# Matching a wanted electron affinity within films with (11-20) faces that contain germanium

Using VASP 6.6.1 with r2SCAN, we calculate the electron affinity of 12 films with (11-20) faces that contain germanium one by one until one comes to 3.35 eV, within 0.05 eV. Structures used here come from earlier relaxations with PBE.

For each candidate, the band gap is known from earlier calculations and is shown below.

\begin{tabular}{lrrr}
\hline
candidate & crystal structure & film & band gap (eV) \\
\hline
SiGe5(11-20) & P3m1 & 8.1 Å, H-capped & 1.33 \\
Ge2SnTeSe2(11-20) & P3m1 & 6.2 Å & 0.78 \\
Si2Ge3Sn(11-20) & P3m1 & 4.1 Å, H-capped & 2.22 \\
GeSnSe2(11-20) & R3m & 8.2 Å & 1.06 \\
GeSn(11-20) & R-3m & 8.8 Å, H-capped & 0.47 \\
GePb3C2(11-20) & P3m1 & 4.0 Å & 0.63 \\
SnGeSiC(11-20) & P3m1 & 7.5 Å & 0.33 \\
Si2GeSn(11-20) & P3m1 & 4.1 Å, H-capped & 3.03 \\
Si5Ge(11-20) & P3m1 & 7.8 Å, H-capped & 1.47 \\
GeTe(11-20) & R3m & 12.7 Å & 0.82 \\
SiGe(11-20) & wurtzite & 11.9 Å, H-capped & 1.43 \\
Si2Ge(11-20) & P3m1 & 7.9 Å, H-capped & 1.48 \\
\hline
\end{tabular}

Among films with (11-20) faces that contain germanium, a larger band gap has mostly gone with a smaller electron affinity in earlier results, and the search uses this as a guide. First, GeSn(11-20): the result is 4.18 eV. Since the value is above the target, we turn to Si2Ge(11-20), with a larger band gap of 1.48 eV. It returns 3.34 eV. That meets the target of 3.35 eV within the tolerance. The search ends here, after two runs.